The task is to find the biaxial strain in the (010) plane at which Ga4AgAu (Pmn2_1) has a volume per atom of 18.08 Å³, allowing a deviation of 0.02 Å³. To do so, we perform calculations with PBEsol in SIESTA. Only the settings -0.8, 0, +0.8 and +1.6 % are available for the calculations.

At 0 %, the calculated value is 17.82 Å³.

The value so far is too low. We know that stretching a crystal usually gives it more volume, so the next setting to try is +1.6 %. It gives 18.08 Å³. This is within the tolerance of the target, so the search ends here after two runs.